The question is which of 11 crystals that contain barium has a band gap of 5.462 eV, within 0.200 eV. We calculate the band gap with optB88-vdW in CP2K, one candidate at a time. The crystal structures were relaxed beforehand with r2SCAN, a different method from the one used for these values. The following table lists the mean atomic mass of each candidate, known before the search.

```
candidate   structure  mean atomic mass (u)
Ba2YCu3O7        Pmmm                    51
Ba2YInSe5      Cmc2_1                    97
Ba2TiSnO6      P4/mmm                    54
BaTeF6           Fdd2                    47
BaSrZr2O6      P4/mmm                    50
BaSr2Sn3O9     P4/mmm                    54
Ba3ZrTi2O9       Cmmm                    50
BaPt4Si4         I4/m                   114
Ba3As2O8         R-3m                    53
Ba3P2O8          R-3m                    46
Ba3SrTa2O9   P6_3/mmc                    67
```

Within crystals that contain barium, earlier results link a higher mean atomic mass to a smaller band gap in most cases. This relation shapes the choice of candidates. For the first candidate, BaSrZr2O6, the result is 3.231 eV. Since the value is too low, we picked Ba3P2O8, which has a lower mean atomic mass of 46 u. The result is 5.405 eV. That matches the target of 5.462 eV within the tolerance, and the search ends after two runs.